Which strain along [001] under uniaxial stress gives Ga2InN3 (I-4m2) the wanted transverse strain

Search log for Ga2InN3 (I-4m2): which strain along [001] under uniaxial stress gives a transverse strain of 0.8 %, with a tolerance of 0.1 %? Each point is a PBE calculation in GPAW. Available settings for the runs: -2, -1, +1 and +2 %, and no others.

At -1 %, the first calculation returns 0.4 %.

Result too low at this point. It is known that a crystal that is stretched in one direction usually shrinks across it. Following that, -2 % was tried and gave 0.8 %.

This meets the tolerance. Search finished.